Among 8 crystals that contain iridium, one is sought whose phonon-limited electron mobility at 300 K lies within 20.00 cm²/(V s) of 430.80 cm²/(V s). Each candidate is calculated in turn with r2SCAN in VASP. For the mobility, the bands were fitted to HSE06 in VASP, and the electron–phonon couplings come from a GGA in Quantum ESPRESSO.

Values of effective electron mass from earlier calculations are given for all candidates in the table below.

| candidate | structure | electron mass (mₑ) |
|---|---|---|
| MgZrTlIr | F-43m | 1.064 |
| MgZrAlIr | F-43m | 1.250 |
| MgZrInIr | F-43m | 1.055 |
| ZrIrSb | half-Heusler | 0.417 |
| TaIrGe | half-Heusler | 0.285 |
| TaIrSi | half-Heusler | 0.266 |
| TaIrSn | half-Heusler | 0.294 |
| HfIrSb | half-Heusler | 0.218 |

Earlier results for crystals that contain iridium show that those with a larger effective electron mass mostly have a lower phonon-limited electron mobility at 300 K. This guides the choice of candidates.

First to be calculated is MgZrTlIr, with 40.92 cm²/(V s).

Too low. Moving to a smaller effective electron mass, the search takes ZrIrSb, whose effective electron mass is 0.417 mₑ, and obtains 89.52 cm²/(V s).

Below target. Next: HfIrSb, smaller effective electron mass (0.218 mₑ). Result: 428.57 cm²/(V s).

This is the crystal that was sought, and the search ends.